Finding the share of Ge replaced by Si at which BaZrAl4Ge4 (P2/m) has the lattice parameter b we want

Which share of Ge replaced by Si brings the lattice parameter b of BaZrAl4Ge4 (P2/m) to 4.209 Å? We accept anything within 0.003 Å. To find out, we run vdW-DF-C09 in SIESTA. The catch is that runs exist for 0, 25, 50, 75 and 100 % and for nothing in between.

First try: 75 %. That gives 4.196 Å. That is too low. One run does not tell us which way to go, so we try 25 %. It gives 4.217 Å.

A linear estimate from the last two points puts the target near 44 %. We run at 50 %, the closest available setting. That gives 4.208 Å. This meets the target 4.209 Å within the tolerance. No more runs are needed.